Goal: a lattice parameter c of 12.145 Å for MgZnHg2S4 (Pmm2), within 0.040 Å, by choice of share of S replaced by As. The runs are done with PBEsol in VASP 6.6.1. The choice of settings is limited to 0, 6.25, 12.5 and 25 %.

Starting at 0 % gives 11.435 Å. The first result, taken at an end of the range, was too low. This leaves only one direction open. Running with 12.5 % gives 11.788 Å. The last two runs define a line that meets the target near 25.1 %. Running at 25 %, the nearest setting, gives 12.160 Å. The deviation from the target of 12.145 Å is within the tolerance, so no further runs are needed.